Matching a target bulk modulus among crystals of space group R-3m

To find which of 12 crystals of space group R-3m came to a bulk modulus of 153 GPa, within 7 GPa, candidates were calculated singly in UPET with PET-MAD-S 1.6. Below, each candidate is listed with its mean nearest-neighbour distance, taken from earlier calculations.

```
candidate  mean nearest-neighbour distance (Å)
CsRbCl2                                 3.3648
Zr2Ti2CN3                               2.2066
MgAl2As2                                2.5671
AgHF2                                   1.4654
SrPbCl4                                 3.0285
SnPb6S7                                 2.9764
NaInF4                                  2.1717
SrMgSe2                                 2.8771
Ta2Nb3P5                                2.4880
KSn2As2                                 2.8253
YSc2Ga2N5                               2.2128
Li7Ag2N3                                2.0470
```

For crystals of space group R-3m, earlier results indicated that the bulk modulus was mostly lower where the mean nearest-neighbour distance was larger. This rule guided the search. The first candidate was CsRbCl2, whose bulk modulus came out as 15 GPa. A candidate with a smaller mean nearest-neighbour distance was needed because the result was too low. Ta2Nb3P5, with 2.4880 Å, gave 154 GPa. This crystal matched the target of 153 GPa, and the search was ended after two runs.